The task: find the thickness of a film with (11-20) faces at which AlNiCu2 (P3m1) has a surface energy of 1.455 J/m², to within 0.005 J/m². We compute with PBE in Quantum ESPRESSO 7.5. Only 4, 5.3, 6.7 and 8 Å are available as settings for the runs.

A first run at 4 Å returns 1.575 J/m². The run at the extreme setting returns a value above the target. This leaves settings on one side only, and the next candidate there is 5.3 Å. It yields 1.472 J/m².

Still short of the target, we step further to 6.7 Å, which returns 1.465 J/m². The last step went the right way but not far enough, so we go on to 8 Å. It gives 1.452 J/m². We accept this result, since it falls within the tolerance around the target 1.455 J/m². The search ends after four runs.

All runs from the steps above appear below, in the order of calculation.

| thickness (Å) | surface energy (J/m²) |
|---|---|
| 4 | 1.575 |
| 5.3 | 1.472 |
| 6.7 | 1.465 |
| 8 | 1.452 |